We want to find the biaxial strain in the (001) plane at which ZrCuHg2 (F-43m) attains a volume per atom of 18.751 Å³, to within 0.010 Å³. This is done with a series of calculations using PET-MAD-S 1.6 in UPET 0.3.1. The calculations, however, can only be carried out at 0, +1, +2 and +3 %, and at no other settings.

The search opens with a run at 0 %, and the result is 18.682 Å³.

The result up to this point is too low. It is known that stretching a crystal usually gives it more volume, so the setting has to be shifted accordingly, and with +2 % the calculation gives 18.824 Å³.

If the last two results are joined by a straight line, the target falls at about +1.0 %. The closest setting on offer is +1 %, which gives 18.748 Å³.

This meets the target of 18.751 Å³ within the tolerance, and so the search is finished.